The question is which of 11 crystals that contain indium comes within 2.0 GPa of a bulk modulus of 46.8 GPa. Calculations with WC in SIESTA 5.4.2 check one candidate at a time.

The volume per atom of each candidate is known from earlier calculations and appears below.

| candidate | structure | volume per atom (Å³) |
|---|---|---|
| InSb | zinc blende | 35.23 |
| InN | wurtzite | 15.87 |
| AlInSbP | P-4m2 | 27.44 |
| GaIn2SbAs2 | Imm2 | 28.85 |
| Al3In | Cmmm | 18.77 |
| InBi | P4/nmm | 30.02 |
| GaInAg2Te4 | I-4 | 32.14 |
| InAu2Sn | P-6m2 | 22.41 |
| InTlAg2S4 | I-4 | 24.78 |
| AlIn3P4 | P-43m | 24.45 |
| InAs | zinc blende | 28.72 |

Earlier results for crystals that contain indium show a trend: as the volume per atom grows, the bulk modulus mostly falls. This trend steers the choice of the next candidate. The first candidate is InSb, with a bulk modulus of 44.1 GPa. Since the value is too low, we choose GaInAg2Te4, whose volume per atom is smaller at 32.14 Å³. Its result is 47.6 GPa. This crystal meets the target of 46.8 GPa. The search ends after two runs.